# Finding the strain along [100] under uniaxial stress at which HfTiO4 (P-42_1m) reaches a target uniaxial stress

Using VASP 6.6.1 with PBE, we search for the strain along [100] under uniaxial stress that gives HfTiO4 (P-42_1m) a uniaxial stress of -1.394 GPa, accepting any result within 0.100 GPa of this value. Only the settings -1, -0.5, +0.5 and +1 % are admissible in the runs, which means that the search proceeds over these values alone.

A first calculation at +0.5 % gives a value of 0.709 GPa. As the current result is too high and more stretching needs more tensile stress, the search continues on the side this indicates, with -1 %. That run gives -1.393 GPa. Since this falls inside the tolerance, the search ends, after two runs in total.